Selecting a crystal by longitudinal speed of sound among crystals that contain cadmium

Among 14 crystals that contain cadmium, a crystal with a longitudinal speed of sound of 3.143 km/s, within 0.100 km/s, is sought. Each longitudinal speed of sound comes from a PBEsol calculation in VASP 6.6.1, done one candidate after another.

The mean atomic mass of each candidate is already known and is listed below.

| candidate | mean atomic mass (u) |
|---|---|
| CaMgCdSb2 (P3m1) | 84.06 |
| MgCdSnS3 (P3m1) | 58.60 |
| MgCd3Te4 (Cm) | 108.99 |
| Cd4Te3Se (Pmm2) | 113.93 |
| Zn3CdS4 (P-43m) | 54.60 |
| Mg2CdTe2Se (P3m1) | 82.53 |
| MgZnCd2S4 (P3m1) | 55.34 |
| Cd3CoO4 (Pm-3m) | 57.52 |
| CdHg2Te2S (P3m1) | 133.47 |
| Be3CdSeS3 (P3m1) | 39.32 |
| CdFe2O4 (I4_1/amd) | 41.16 |
| MgCdSeS (Cm) | 61.94 |
| BaCd3O4 (Pm-3m) | 67.32 |
| K2CdH4 (I4/mmm) | 27.81 |

The choice is guided by earlier results for crystals that contain cadmium: those with a higher mean atomic mass mostly have a lower longitudinal speed of sound. CdFe2O4 is the first candidate. Its longitudinal speed of sound is 5.841 km/s. Since the result is too high, CdHg2Te2S is chosen for its higher mean atomic mass (133.47 u). It gives 2.995 km/s. Cd4Te3Se follows, as its mean atomic mass of 113.93 u is lower and the last result was too low. The result is 3.305 km/s. The search ends without a match. Based on the results so far and the rule guiding the search, the wanted crystal should have a mean atomic mass between 113.93 u and 133.47 u, but none of the untried candidates falls in that range. The closest result was that of CdHg2Te2S, at 2.995 km/s.